Screening of crystals of three elements for a chosen value of the transverse speed of sound

Among 12 crystals of three elements, I look for a transverse speed of sound of 2.59 km/s within 0.07 km/s. Each candidate is calculated in turn with MACE-MPA-0 in MACE.

I use the known mean atomic mass of the candidates, given below, to guide the search.

| candidate | mean atomic mass (u) |
|---|---|
| NiCu4Ag (Cm) | 70.12 |
| Co2CuW (P3m1) | 91.31 |
| AlCu2Mo (P4/mmm) | 62.51 |
| Zn7CdO8 (Amm2) | 43.63 |
| Zn4CdS5 (I-4m2) | 53.42 |
| FeCo2Pd2 (I4/mmm) | 77.31 |
| NiCuSn2 (P3m1) | 89.91 |
| V2ZnAl5 (Cmmm) | 37.77 |
| LiGaSe2 (I-42d) | 58.65 |
| In4PN3 (P-43m) | 66.53 |
| Zr3GeO8 (P-43m) | 39.52 |
| Sc2PBr3 (P4/mmm) | 60.10 |

I guide the selection by a trend seen in earlier results for crystals of three elements: a higher mean atomic mass mostly comes with a lower transverse speed of sound. NiCuSn2 is calculated first and gives 2.07 km/s. Since the value is too low, the next candidate should have a lower mean atomic mass. I take FeCo2Pd2 (77.31 u), which yields 2.33 km/s. A linear estimate from the last two points gives a mean atomic mass of about 64.71 u. I therefore calculate In4PN3, with 66.53 u the closest remaining, and get 2.47 km/s. The last two results, joined by a straight line, place the target at a mean atomic mass of roughly 57.29 u. I take LiGaSe2, whose mean atomic mass of 58.65 u is closest, and obtain 2.09 km/s. LiGaSe2 does not follow the rule of thumb, indicating that factors other than the mean atomic mass also count. With the result below the target, I move to Zr3GeO8, whose mean atomic mass of 39.52 u is lower. The calculation gives 3.74 km/s. A straight line through the last two results puts the target at a mean atomic mass of about 52.85 u. Of the remaining candidates, Zn4CdS5 (53.42 u) comes closest and gives 2.55 km/s. This crystal matches the target of 2.59 km/s within the tolerance, so it is the one I was looking for. The search took six runs.